# Searching crystals that contain beryllium for a target formation energy

To find a crystal with a formation energy of −1.828 eV/atom within 0.090 eV/atom among 14 crystals that contain beryllium, candidates are calculated one after another with PBE in VASP 6.6.1.

The following table collects the mean nearest-neighbour distance of each candidate from earlier calculations.

| candidate | structure | mean nearest-neighbour distance (Å) |
|---|---|---|
| Zn3BeO4 | Cm | 1.827 |
| LiBe2GeSn | P4/nmm | 2.539 |
| LiZnBe2Al2 | Pm | 2.334 |
| BeGeAs2 | R3m | 2.324 |
| LiBeAs | P6_3/mmc | 2.419 |
| TiBe12 | I4/mmm | 2.161 |
| ZnBeO2 | I-42d | 1.756 |
| BeAgAs | P6_3/mmc | 2.462 |
| BeCuAs | P6_3/mmc | 2.380 |
| BeCd2Se2S | Imm2 | 2.350 |
| BeSiAs2 | R3m | 2.288 |
| Zn2BeO3 | Imm2 | 1.778 |
| Be3CoO4 | Amm2 | 1.668 |
| Ti3Be | Immm | 2.535 |

Earlier results show a trend among crystals that contain beryllium: the mean nearest-neighbour distance and the formation energy mostly rise together, so a larger mean nearest-neighbour distance points to a higher formation energy. The candidates are chosen accordingly. For Zn3BeO4, the first candidate, the result is −1.676 eV/atom. The next candidate, Zn2BeO3, has a smaller mean nearest-neighbour distance of 1.778 Å, chosen because the last result was too high. Its result is −1.812 eV/atom. The search therefore ends here, with this crystal as the one sought.